**Which of the crystals of two elements has the density we want**

Here we have 12 crystals of two elements, and we want the one whose density is 3.5 g/cm³, give or take 0.2 g/cm³. The density of each candidate gets calculated with revPBE in SIESTA, one after the other. Each candidate comes with a known mean atomic mass:

```
candidate  structure  mean atomic mass (u)
SnO2          P6_222                 50.24
ScF3            R-3c                 25.49
Al2Ni          P-3m1                 37.55
BaAl4         I4/mmm                 49.05
RuW3           Pm-3n                163.15
SiO2          C222_1                 20.03
SiO2          P3_121                 20.03
WO3           P4/ncc                 57.96
LiBi          P4/mmm                107.96
SiO2          P6_222                 20.03
ZnS         wurtzite                 48.72
Na2Zn         I4/mcm                 37.12
```

So for crystals of two elements, earlier results say the mean atomic mass and the density mostly rise together. A higher mean atomic mass tends to mean a higher density, and we pick on that basis. The search opens with WO3, with a density of 6.6 g/cm³. The result exceeds the target, and the search turns to a lower mean atomic mass. The choice is SiO2 (C222_1), at 20.03 u, which yields 2.2 g/cm³. A linear estimate from the last two results suggests a mean atomic mass of roughly 31.24 u. The nearest remaining candidate is ScF3, with 25.49 u, and it gives 2.5 g/cm³. Below the target. Next is Na2Zn, whose mean atomic mass is higher at 37.12 u, giving 2.2 g/cm³. That didn't go as expected. With Na2Zn we landed further from the target, so clearly the mean atomic mass isn't all that matters. To bring the value up I need a higher mean atomic mass, so I calculate SnO2 (50.24 u) and find 3.6 g/cm³. Here we have it: this crystal is the one we wanted.